Worked exercise: using PET-OMat-S in UPET, determine the biaxial strain in the (0001) plane for which the mean nearest-neighbour distance of Cs6CuAgO2 (P-6m2) equals 3.095 Å to within 0.001 Å. The settings at which a run can be made are -1.5, -1, -0.5 and 0 %, and none besides.

We begin at -1.5 % and obtain 3.088 Å.

As the current value is too low and stretching a crystal usually moves its atoms apart, the search moves to -1 %. This gives 3.095 Å. This is within the tolerance, so the search stops here.